### A search over the pressure for the density of ZnGa4CdO8 (F-43m)

The density of ZnGa4CdO8 (F-43m) depends on the pressure, and the task is to find the setting at which it equals 6.32 g/cm³ within 0.03 g/cm³. All calculations use SevenNet-l3i5 in SevenNet 0.13.0. For this question, the available settings are 0, 5, 10 and 20 GPa. Runs at any setting in between cannot be made.

Starting at 0 GPa, the calculation returns 6.08 g/cm³. So far the value is too low. Since pressure raises the density, the next setting should lie on the side that corrects this, and 5 GPa was chosen. It gave 6.25 g/cm³. The last step went in the right direction but not far enough, so the next run is made further on, at 10 GPa. It gives 6.41 g/cm³. Since the target of 6.32 g/cm³ falls between the results for 5 GPa and 10 GPa, and these are neighbouring settings, no setting in between is available to try. Neither result is within the tolerance, so the search stops here. The better of the two is 5 GPa, with 6.25 g/cm³, and interpolating linearly gives about 7.2 GPa as the point where the target would be met.